Target: a density of 7.12 g/cm³, within 0.08 g/cm³, for one of 11 crystals of space group I-42m. Calculations are done one at a time with HSE06 in the unnamed code. Already available for all candidates is the mean atomic mass:

```
candidate,mean atomic mass (u)
CdAg2SiS4,60.6
Cu2HgSnSe4,95.3
Cu2ZnSnSe4,78.4
MgCu2SiSe4,61.9
Al4GeSb2Se,62.9
Li2HgPbTe4,116.5
CdAu2GeTe4,136.2
MgCd2HgSe4,95.7
CdCu2SiTe4,97.2
LiAlCd2Se4,71.8
AlAgHg2S4,83.0
```

Earlier results for crystals of space group I-42m show that those with a higher mean atomic mass mostly have a higher density. This guides the choice. Starting with CdCu2SiTe4, the density comes out at 5.71 g/cm³. The result lies below the target. The next candidate therefore has a higher mean atomic mass: CdAu2GeTe4, at 136.2 u, which gives 7.16 g/cm³. This is the crystal that was looked for, so the search stops here.